Sought: the pressure at which the lattice parameter c of KBiO2 (R-3m) reaches 18.13 Å, within 0.06 Å. This is answered by calculations with PBEsol in CP2K. No settings other than 0, 5, 10 and 15 GPa are available for runs.

At 0 GPa, the first result is 18.66 Å. The value so far is too high. Since pressure usually shortens the lattice parameters, 5 GPa was run next. It gave 18.15 Å. With this, the target of 18.13 Å is matched within the tolerance. The search ends here.